Finding a target band gap within sheets that contain tin

Which of 10 sheets that contain tin has a band gap of 2.98 eV, within 0.07 eV? I calculate the band gap with r2SCAN+D3(BJ) in VASP, one candidate at a time. The mean nearest-neighbour distance of each candidate is known from earlier calculations and is listed below.

| candidate | form | mean nearest-neighbour distance (Å) |
|---|---|---|
| Zr2PtSnS8 | 2 layers | 2.47 |
| Sn3Se2S2O2 | single layer | 2.33 |
| GeSn3S8 | 2 layers | 2.50 |
| ZnSn3O4 | single layer | 2.08 |
| ZrHfSn2S8 | single layer | 2.54 |
| Hf2Sn2Se5S3 | single layer | 2.61 |
| ZrSn2Se3S3 | single layer | 2.60 |
| TaSnS4 | single layer | 2.49 |
| ZnSnTe2 | turned 180°, Te over a hollow | 2.71 |
| TiSn2Se3S3 | 2 layers | 2.53 |

I chose candidates with this in mind: among sheets that contain tin, earlier results show that the band gap is mostly smaller where the mean nearest-neighbour distance is larger. For Hf2Sn2Se5S3, the first candidate, I get 1.22 eV. Since the value is below the target, I choose Sn3Se2S2O2, whose mean nearest-neighbour distance is smaller at 2.33 Å. Its result is 2.00 eV. That is too low, so I take a crystal with a smaller mean nearest-neighbour distance next: ZnSn3O4, with 2.08 Å. It gives 2.93 eV. This is the crystal I was looking for.